# Search over pressure for a target lattice parameter c of Si7Ge8Sn (P-4m2)

Calculations with PBE in GPAW were used to find at which pressure the lattice parameter c of Si7Ge8Sn (P-4m2) came to 22.511 Å, within 0.030 Å. No runs were possible at settings other than 0, 2, 4 and 6 GPa.

The first calculation was done at 0 GPa and gave 22.726 Å. The last value was too high. The next setting, 2 GPa, was taken from the side indicated by the fact that pressure usually shortens the lattice parameters, and the run gave 22.526 Å. This met the target within the tolerance. In all, two runs were made.